### The minimum direct gap of crystals that contain zinc: a search for a target value

Calculations with PBEsol in VASP are used to search 8 crystals that contain zinc. The target is a minimum direct gap of 0.16 eV, with a tolerance of 0.04 eV. One candidate is calculated at a time. We begin with known results. Earlier calculations provide the formation energy of each candidate, as listed below.

```
candidate	structure	formation energy (eV/atom)
ZnCd4Te4Se	R3m	-0.40
ZnInSbTe	R3m	-0.20
Zn2Cd3TeS4	I-4m2	-0.60
Zn6Te2SeS3	P3m1	-0.59
Mg2Zn5O7	R3m	-1.82
Zn3Se2S	I-4m2	-0.71
MgZn2GaInO6	Pm	-1.81
MgZn2GeO4	Pm	-1.62
```

The choice is guided by a trend. For crystals that contain zinc, those with a higher formation energy mostly show a smaller minimum direct gap.

The search starts with Mg2Zn5O7, which gives 0.93 eV. This is too high. The next candidate should have a higher formation energy. We take Zn3Se2S, with a formation energy of -0.71 eV/atom. It gives 1.44 eV. The result for Zn3Se2S moved away from the target, against the rule of thumb. The formation energy is not all that counts. The search continues. Since the value is above the target, ZnInSbTe follows, with its higher formation energy of -0.20 eV/atom. It gives 0.15 eV. This crystal meets the requirement, and the search ends.